**Adjusting the biaxial strain in the (010) plane to bring Si6GeC (Pm) to a target volume per atom**

At what biaxial strain in the (010) plane does the volume per atom of Si6GeC (Pm) reach 18.096 Å³, within 0.040 Å³? To be settled by PBEsol calculations in GPAW. The available settings are 0, +1, +2 and +3 %. No runs are possible between or beyond them.

Began at 0 % and got 17.627 Å³. As the value is too low and stretching a crystal usually gives it more volume, the search moves to +1 %. This gives 17.857 Å³.

From a linear estimate the target lies at about +2.0 %. The run at +2 %, as near as is available, gives 18.092 Å³. This meets the target. Setting +2 %, result 18.092 Å³, after three runs.